# Matching a target density in SnS (rock salt) by varying the pressure

For SnS (rock salt), a density of 5.29 g/cm³ is wanted, within 0.02 g/cm³. The pressure that gives it is found from LC-ωPBE calculations in VASP. Calculations can be carried out at 0, 1.5, 3 and 4.5 GPa, and at no other settings.

A first run at 3 GPa gives 5.53 g/cm³.

The present value is too high. The side to search is set by a known relation: pressure raises the density. Accordingly 0 GPa is used. It yields 5.30 g/cm³. This lies within the tolerance of the target. The search is finished after two runs.